Searching crystals of space group Cc for a target band gap

We search among 9 crystals of space group Cc for one with a band gap of 0.87 eV within 0.10 eV, computing one candidate at a time with r2SCAN in GPAW.

The mean atomic mass is already known for every candidate. The table lists it:

| candidate | mean atomic mass (u) |
|---|---|
| Si5GeN8 | 23.2 |
| Na3BSe2S | 38.5 |
| Cu2GeS3 | 49.3 |
| BaHfGe2Cl | 99.3 |
| TiSeS | 53.0 |
| SnSeS | 76.6 |
| SiGeSnSe6 | 77.0 |
| SrCaInPd2 | 91.1 |
| Ge3Sn | 84.1 |

Among crystals of space group Cc, a higher mean atomic mass has mostly gone together with a smaller band gap in earlier results, and the search makes use of this.

1. The first candidate is BaHfGe2Cl, and its band gap comes out as 0.00 eV.
2. To raise the result, we pick SiGeSnSe6, whose mean atomic mass is lower at 77.0 u. The calculation gives 1.56 eV.
3. A linear estimate from the last two results places the target near a mean atomic mass of 86.9 u. We take Ge3Sn, the closest remaining candidate at 84.1 u, and obtain 0.00 eV.

After three runs, we stop the search. Judging from the results and the rule that guides the search, the wanted crystal has a mean atomic mass between 77.0 u and 84.1 u. No remaining candidate has a mean atomic mass in this interval. Of the computed crystals, SiGeSnSe6 comes closest, with 1.56 eV.